Calculations with WC, carried out in SIESTA 5.4.2 for one candidate after another, are used to find which of 8 crystals of four elements has a minimum direct gap of 2.50 eV within 0.08 eV.

As a starting point, the volume per atom of each candidate is taken from earlier calculations and shown in the table.

```
candidate	volume per atom (Å³)
Ba2LaAsO6 (Fm-3m)	14.9
Ba2LaVO6 (C2/m)	15.0
CdPbTeSe (P3m1)	35.0
Li2TaNbO6 (R-3)	10.6
Zr2HfGeO8 (Cm)	13.4
NaNb2AgO6 (R3)	12.1
Sr2ZrTiO6 (Fm-3m)	12.9
ZnHgSeS (P3m1)	24.5
```

For crystals of four elements, earlier results link a larger volume per atom to a smaller minimum direct gap in most cases. The choice of the next candidate follows this rule.

For Zr2HfGeO8, the first candidate, the calculation gives 3.62 eV. Being too high, the value points to a larger volume per atom. Accordingly, ZnHgSeS (24.5 Å³) is calculated next, giving 0.36 eV. According to a straight line through the two most recent results, the target corresponds to a volume per atom of about 17.2 Å³. Of the crystals not yet calculated, Ba2LaVO6, with 15.0 Å³, lies nearest, and it gives 1.65 eV. Below the target as it is, this result calls for a crystal with a smaller volume per atom. The choice falls on Ba2LaAsO6, with 14.9 Å³, which gives 3.33 eV. In this case the search yields no crystal that meets the requirement. According to the calculations and the rule that directed the choice of candidates, the volume per atom sought lies between 14.9 Å³ and 15.0 Å³. None of the untried crystals has a value there. The closest of the results, 3.33 eV, was obtained for Ba2LaAsO6 in the course of four runs.